Among 12 crystals of space group P2/m, we seek one with a density of 19.204 g/cm³ to within 0.500 g/cm³, calculating the density with PBE in VASP for one candidate at a time. Known values of the mean atomic mass for all candidates are summarised as follows.

| candidate | mean atomic mass (u) |
|---|---|
| Ta12AlAgPt2 | 169 |
| Hf3NbO8 | 63 |
| PtW3 | 187 |
| Nb3VO8 | 38 |
| Si2GeSnO8 | 31 |
| ZrHfCr2N4 | 54 |
| Al5Co | 32 |
| GaCdS2Cl | 56 |
| TiTa5Ru6 | 130 |
| NaCr2S4 | 36 |
| Pb6SeS5 | 124 |
| AlAuSb4O12 | 50 |

For crystals of space group P2/m, earlier data suggest that the density is mostly higher where the mean atomic mass is higher, which is used to direct the search.

1. The initial calculation, for Si2GeSnO8, returns a density of 5.454 g/cm³.
2. With the value too low, a higher mean atomic mass is sought, and PtW3 (187 u) is selected. It returns 19.259 g/cm³.

The target is reproduced within the tolerance, and this crystal is accordingly selected.